In this section, the pressure was sought at which the volume per atom of NbV2WSi8 (Pmmm) reached 13.26 Å³ to within 0.03 Å³. The runs were made with PBE in VASP. Calculations could be performed at 0, 2, 4 and 8 GPa, and at these settings alone.

The search began at 0 GPa, where the value came out at 13.55 Å³. Because pressure lowers the volume per atom, and the value up to this point was too high, 4 GPa was taken as the next setting. It yielded 13.27 Å³. The result was therefore close enough to the target of 13.26 Å³, and no further runs were made.